You want to know what strain along [1-100] under uniaxial stress brings the volume per atom of Co3Si (P6_3/mmc) to 10.03 Å³, give or take 0.01 Å³. I find out with PBEsol in the unnamed code. Keep in mind that the setup allows -3, -1.5, 0, +1.5 and +3 % and nothing else.

My first run is at 0 %. It gives 10.10 Å³. The value so far is too high. Since stretching a crystal usually gives it more volume, I move to -1.5 %, which gives 10.03 Å³. It falls within the tolerance, which ends the search after two runs.